Candidates among crystals that contain aluminium for a wanted Debye temperature

The target was a Debye temperature of 412 K, within 20 K. The candidates were 11 crystals that contain aluminium. I calculated one at a time, with PBE in the unnamed code.

These are the mean nearest-neighbour distances from earlier calculations, one per candidate.

```
candidate,structure,mean nearest-neighbour distance (Å)
AlGaIn2O6,P-6m2,1.984
AlGaO3,R32,1.913
AlIn2P3,P3m1,2.474
ScAlGa2O6,R3,1.937
AlSn,WC type,2.944
Al3GaB2N6,Cm,1.719
Sc4AlGaN6,C2/m,2.176
SrAl2,cubic Laves,3.099
ScAlB2N4,P-42m,1.744
Sr6AlGaN6,P-6,2.175
YSc4AlN6,Cm,2.187
```

Among crystals that contain aluminium, a larger mean nearest-neighbour distance mostly goes with a lower Debye temperature. That guides the choice here.

1. First up was YSc4AlN6. The result was 766 K.
2. That is too high, so I picked a crystal with a larger mean nearest-neighbour distance: AlSn, at 2.944 Å. It gave 217 K.
3. Too low. Next was AlIn2P3, with a smaller mean nearest-neighbour distance of 2.474 Å. The result was 342 K.

The search came up empty after three runs. For a target of 412 K, the results and the search rule say the mean nearest-neighbour distance should lie between 2.187 Å and 2.474 Å. No untried candidate does. AlIn2P3 was the closest, at 342 K.